Effect of isotropic strain on the pressure of HgTe (zinc blende), with a target value in view

At which isotropic strain does the pressure of HgTe (zinc blende) reach −1.6 GPa, within 0.2 GPa? I answer this with PBEsol calculations in the unnamed code. I can run calculations only at the following settings: -3, -2.5, -2, -1.5, -1, -0.5, +0.5, +1, +1.5, +2, +2.5 and +3 %.

My first run is at −3 %. It gives 4.9 GPa. The value so far is too high. Since compressing the lattice raises the pressure, I moved to −2.5 %, which gives 3.9 GPa. From a straight line through the last two points, the target lies at roughly +0.25 %. I use +0.5 % and get −0.6 GPa. Fitting a straight line to the last two runs, I expect the target near +1.17 %. The run at +1 %, the nearest option, gives −1.2 GPa. A straight line through the last two runs reaches the target at about +1.33 %. The nearest available setting is +1.5 %, which gives −1.7 GPa. That is within the tolerance, so the search ends here.

Table of runs, in order of execution:

| strain (%) | pressure (GPa) |
|---|---|
| −3 | 4.9 |
| −2.5 | 3.9 |
| 0.5 | −0.6 |
| 1 | −1.2 |
| 1.5 | −1.7 |